**Matching a desired electron affinity within a set of films that contain copper**

Among 8 films that contain copper, I looked for one with an electron affinity of 4.27 eV within 0.06 eV, calculating the electron affinity with PBEsol in SIESTA for one candidate at a time. The crystal structures were relaxed beforehand with r2SCAN.

Earlier calculations provide the band gap for each of the candidates. These values are collected in the table below.

| candidate | crystal structure | film | band gap (eV) |
|---|---|---|---|
| Cu2O(111) | Pn-3m | 9.7 Å | 0.53 |
| Cu2S(001) | P4_32_12 | 10.4 Å | 1.14 |
| CuSbS2(100) | Pnma | 15.0 Å | 0.22 |
| CaCuP(11-20) | P6_3/mmc | 8.0 Å | 0.84 |
| LuZnCuAs2(11-20) | P3m1 | 8.1 Å | 0.62 |
| Cu2SiTe3(100) | Imm2 | 4.2 Å | 0.87 |
| Cu2GeSe3(100) | Imm2 | 4.0 Å | 0.81 |
| Cu2GeS3(100) | Imm2 | 7.5 Å | 0.30 |

For films that contain copper, previous results indicate that the electron affinity is mostly smaller when the band gap is larger. This guided my selection.

I started the search with Cu2GeSe3(100), whose electron affinity came out as 4.07 eV. The value falls short of the target. I therefore chose a candidate with a smaller band gap, namely Cu2O(111) (0.53 eV), and obtained 4.28 eV. The crystal thus meets the criterion, and the search was complete after two runs.